**Finding the biaxial strain in the (111) plane that gives OsSi (P2_13) the wanted mean nearest-neighbour distance**

Calculations with VASP at the r2SCAN level are employed to determine the biaxial strain in the (111) plane at which the mean nearest-neighbour distance of OsSi (P2_13) equals 2.370 Å within 0.001 Å. In practice this question can only be addressed at -2, -1, 0, +1 and +2 %, since these are the only settings at which runs are possible.

A calculation at 0 % provides the starting value of 2.376 Å.

The result so far was too high, and since stretching a crystal usually moves its atoms apart, the next run used −2 %, which gave 2.370 Å. This value is within the tolerance of the target, so no further runs were needed, and the search was complete after two runs.